## Finding the biaxial strain in the (001) plane that gives Si3Sn9O16 (C222) a wanted volume per atom

At which biaxial strain in the (001) plane does the volume per atom of Si3Sn9O16 (C222) reach 14.3 Å³, within 0.1 Å³? We answer this with PBEsol calculations in the unnamed code. Keep in mind that runs can be done at -3, -1.5, 0, +1.5 and +3 % and nowhere in between.

Start with +3 %: the result is 15.0 Å³. The value is too high. Since stretching a crystal usually gives it more volume, the next setting to try is 0 %, which gives 14.3 Å³. That is close enough to 14.3 Å³, so we stop.